**Screening crystals of space group Pmm2 by minimum direct gap**

Among 14 crystals of space group Pmm2, the search looks for a minimum direct gap of 0.802 eV, within 0.090 eV. Each candidate receives its own calculation with PBE in VASP. For each candidate, the volume per atom is already known from earlier calculations:

| candidate | volume per atom (Å³) |
|---|---|
| AlGaIn2P4 | 23.48 |
| YTaPb2O6 | 16.46 |
| Si7Ge | 20.79 |
| Zn3CdTe3S | 28.42 |
| Al3In3AsP5 | 23.88 |
| ZrHf3S8 | 20.54 |
| Sr2ZrPbO6 | 15.30 |
| SrZrTiPbO6 | 13.89 |
| ScBiO3 | 15.35 |
| CsLiTa2O6 | 19.48 |
| Y2ScAsN4 | 15.61 |
| Zn3HgSe2S2 | 23.39 |
| Zr3HfSe8 | 24.18 |
| MgHgTeSe | 32.06 |

The search relies on a trend from earlier results for crystals of space group Pmm2: where the volume per atom is larger, the minimum direct gap is mostly smaller.

A calculation for Zr3HfSe8, the first candidate, gives a minimum direct gap of 0.459 eV.

The result falls short of the target. The search moves to a smaller volume per atom and takes Zn3HgSe2S2 (23.39 Å³), which gives 0.578 eV.

The value is too low, so Si7Ge, with a smaller volume per atom of 20.79 Å³, comes next and gives 0.704 eV.

A straight line through the last two results reaches the target at a volume per atom near 18.77 Å³. Nearest among those left is CsLiTa2O6 (19.48 Å³), with a result of 3.474 eV.

The last two results, joined by a straight line, point to a volume per atom of about 20.74 Å³. ZrHf3S8 (20.54 Å³) lies nearest and gives 0.831 eV.

This crystal meets the target of 0.802 eV, so no further candidate follows.